The search covers 8 crystals that contain oxygen, with the goal of a minimum direct gap of 6.446 eV within 0.200 eV. One candidate at a time is calculated with HSE06@PBE, run in GPAW. The geometries of the crystals come from an earlier relaxation with r2SCAN+D3(BJ). Each candidate's mean atomic mass, which is already available, is given in the table below.

\begin{tabular}{lrr}
\hline
candidate & structure & mean atomic mass (u) \\
\hline
ZnSnO2 & P4/nmm & 54 \\
ZnCdSn2O4 & Imm2 & 60 \\
PbO & P4/nmm & 112 \\
MgH2O2 & P-3m1 & 12 \\
MgGeO3 & R-3 & 29 \\
MgSnO2 & P4mm & 44 \\
GaN5O14 & I-4 & 18 \\
HgO & Pnma & 108 \\
\hline
\end{tabular}

In earlier results for crystals that contain oxygen, candidates with a higher mean atomic mass have mostly had a smaller minimum direct gap. This is used here to narrow the choice.

The first calculation, for MgSnO2, yields a minimum direct gap of 2.944 eV.

To raise the value toward the target, we move to a lower mean atomic mass with MgH2O2, whose mean atomic mass is 12 u. Its result is 6.504 eV.

Its result matches the target of 6.446 eV within the tolerance, so the search stops after two runs with this crystal.